**Tuning the maximum zone-centre phonon frequency without LO shift of HfO2 (P4_2/nmc) by biaxial strain in the (001) plane**

At which biaxial strain in the (001) plane does the maximum zone-centre phonon frequency without LO shift of HfO2 (P4_2/nmc) reach 663 cm⁻¹, within 1 cm⁻¹? We answered this with calculations using PBEsol in VASP 6.6.1. Calculations are available only at 0, +0.5, +1 and +1.5 %, so the answer is limited to these settings.

A first calculation at +1.5 % yields 655 cm⁻¹.

With the first run at an extreme setting giving too low a value, there was only one way to go, and +0.5 % was run next, giving 663 cm⁻¹.

This is within the tolerance, which ends the search after two runs.